Runs with PBEsol in the unnamed code are used to find the biaxial strain in the plane normal to [001] at which the shortest interatomic distance of Ba (bcc) equals 4.255 Å within 0.003 Å. Calculations are available only at the following settings: -3, -2.5, -2, -1.5, -1, -0.5, 0, +0.5, +2, +2.5 and +3 %.

Starting at -2.5 %, the run gives 4.208 Å. The value so far is too low. Since stretching a crystal usually moves its atoms apart, the next run moves to -1 %, which gives 4.218 Å. The linear estimate from the last two runs is about +4.55 %. We take +3 %, the nearest setting available, and obtain 4.271 Å. From the last two runs, a linear estimate gives about +1.79 %. The closest available setting, +2 %, yields 4.255 Å. This lies within the tolerance of the target, so the search ends after four runs.

All runs from this section are collected in the following table in the order they were carried out.

```
strain (%)	shortest distance (Å)
-2.5	4.208
-1	4.218
3	4.271
2	4.255
```